Search among crystals of the NiAs type for a target Young's modulus

To identify which of 8 crystals of the NiAs type had a Young's modulus of 97.6 GPa within 3.0 GPa, the candidates were calculated individually with PBEsol in the unnamed code.

Earlier calculations had already provided the formation energy for each candidate, as shown below.

```json
[
  {"candidate": "InAu", "formation energy (eV/atom)": -0.23},
  {"candidate": "PtSb", "formation energy (eV/atom)": -0.41},
  {"candidate": "PtAs", "formation energy (eV/atom)": -0.26},
  {"candidate": "PtBi", "formation energy (eV/atom)": -0.26},
  {"candidate": "PtSn", "formation energy (eV/atom)": -0.60},
  {"candidate": "AlP", "formation energy (eV/atom)": -0.41},
  {"candidate": "AuSn", "formation energy (eV/atom)": -0.21},
  {"candidate": "ThBi", "formation energy (eV/atom)": -0.50}
]
```

For crystals of the NiAs type, previous results indicated that the formation energy and the Young's modulus mostly moved in opposite directions, those with a higher formation energy having a lower Young's modulus. This informed the selection. AuSn was calculated first, and its Young's modulus was found to be 64.3 GPa. As the value fell short of the target, the next candidate was PtSb, whose formation energy was lower at -0.41 eV/atom. The result was 97.1 GPa. This crystal satisfied the requirement of 97.6 GPa, and the search closed after two runs.